Which of the crystals that contain aluminium has the wanted minimum direct gap

This part records a search among 10 crystals that contain aluminium for a minimum direct gap of 0.862 eV, within 0.080 eV. Each candidate was calculated on its own with r2SCAN+D3(BJ) in GPAW. Before these calculations, the crystal structures were relaxed with PBE. The mean atomic mass of each candidate was already known. I list it below.

```
candidate          mean atomic mass (u)
Al4GaInSb6 (P3m1)                    85
AlGa2SbP2 (I-4m2)                    58
AlInSbAs (R3m)                       85
AlInCu2O4 (P-3m1)                    42
InAlSb2 (P3m1)                       96
AlP (R-3m)                           29
AlGa2InO6 (R3)                       38
Al2GaSb2As (Imm2)                    74
AlGa2As3 (Imm2)                      65
Ga3AlN4 (Cm)                         37
```

Among crystals that contain aluminium, the earlier calculations mostly pair a higher mean atomic mass with a smaller minimum direct gap. I applied this rule only to crystals that contain aluminium when choosing the next candidate.

1. The search began with AlInCu2O4, which gave a minimum direct gap of 1.635 eV.
2. Since the result was too high, the next candidate needed a higher mean atomic mass. I chose AlGa2As3, with 65 u, and got 1.149 eV.
3. From a linear estimate through the last two results, the target lies near a mean atomic mass of 79 u. The closest remaining candidate is Al2GaSb2As, at 74 u. It gave 0.827 eV.

The value is close enough to 0.862 eV, so this crystal is the one I wanted, found after three runs.